**A target density among crystals that contain barium**

Which of 14 crystals that contain barium has a density of 4.77 g/cm³, within 0.07 g/cm³? We calculate the density for one candidate at a time, with rigid-ion Morse in LAMMPS. The mean atomic mass needs no new calculation. The table shows it for each candidate.

```
candidate               mean atomic mass (u)
BaLi2O2 (I4_1/amd)                     36.64
BaSr3Zr4O12 (Im-3m)                    47.85
BaSr2Ti3O9 (P4/mmm)                    40.01
BaSrO2 (P-3m1)                         64.24
Ba2CaSn3O9 (P-3m1)                     54.32
BaSr3O4 (Pm-3m)                        58.02
BaSrCa2Ti4O12 (I4/mmm)                 34.43
BaSrZrSnO6 (P4_2/mmc)                  53.09
BaCaZr2O6 (I-42m)                      45.59
Ba2TiSnO6 (Fm-3m)                      53.72
Ba2CaTi3O9 (P-3m1)                     40.16
BaSrZr2O6 (Cmmm)                       50.34
BaMg2O3 (Immm)                         38.99
Ba2ZrSnO6 (P4/mmm)                     58.06
```

Earlier results for crystals that contain barium show that those with a higher mean atomic mass mostly have a higher density. We use this to guide the choice.

1. The first candidate is Ba2CaSn3O9. Its density comes out as 6.59 g/cm³.
2. Above the target. Next comes BaSrCa2Ti4O12, with a lower mean atomic mass of 34.43 u. It gives 4.79 g/cm³.

This is the crystal we are looking for, so the search ends.